Calculations with TPSS in VASP are used to find the pressure for which SiO2 (P6_222) attains a density of 2.42 g/cm³, to within 0.01 g/cm³. The settings considered here are restricted to 0, 2.5, 5 and 10 GPa.

A first calculation at 10 GPa gives 2.55 g/cm³.

It is known that pressure raises the density. With the current value too high, the calculation was therefore repeated at 2.5 GPa, which yielded 2.42 g/cm³.

The result is therefore sufficiently close to the target of 2.42 g/cm³, and no further runs were needed.